### Finding the share of S replaced by Br that gives Li2NbAgS4 (P-42m) a chosen lattice parameter a

I tried to determine the share of S replaced by Br at which Li2NbAgS4 (P-42m) reaches a lattice parameter a of 6.05 Å, allowing a deviation of 0.01 Å. All runs were done with PBEsol in VASP 6.6.1. Runs were possible only at 0, 6.25, 12.5 and 25 %, so I had to choose from these values.

I began with a run at 12.5 %, which gave 6.16 Å.

Since the result was too high and a single run did not show the direction, I ran a second calculation at 25 %, which gave 6.23 Å.

The last step went the wrong way, so I went to 6.25 % on the other side. This gave 6.10 Å.

The value was getting closer but had not reached the target yet. I therefore tried 0 %, a bit further on, which gave 6.05 Å.

The result is within the tolerance, which ended the search after four runs.